The question is which of 12 crystals of three elements reaches an effective electron mass of 0.34 mₑ, within 0.02 mₑ. I compute the candidates one by one with PW91 in GPAW. All structures come from an earlier relaxation with PBE. Earlier calculations provide the minimum direct gap for each candidate, as follows.

```
candidate          minimum direct gap (eV)
Sc5In3N8 (Pmm2)                        1.0
ZnCd3Se4 (Cm)                          0.6
CsNa2S3 (Amm2)                         1.7
Cd2TeS (Cm)                            0.4
Si7SnC8 (P3m1)                         2.4
Si2SnS6 (C2)                           1.5
Zn5Hg3S8 (P3m1)                        0.5
Sc5InN6 (P2/m)                         0.6
HgPbS2 (P3m1)                          0.8
HfSnS4 (Pc)                            0.7
Na4BrCl3 (I4/mmm)                      4.7
Sn2CO6 (C222)                          1.7
```

I chose candidates with this in mind: among crystals of three elements, earlier results show that the effective electron mass is mostly larger where the minimum direct gap is larger. Starting with Si2SnS6, I obtain an effective electron mass of 0.49 mₑ. That is too high, so I take a crystal with a smaller minimum direct gap next: Cd2TeS, with 0.4 eV. It gives 0.07 mₑ. A linear estimate from the last two results points to a minimum direct gap near 1.1 eV. The closest remaining candidate is Sc5In3N8, at 1.0 eV, which gives 0.35 mₑ. This crystal meets the target of 0.34 mₑ, which ends the search.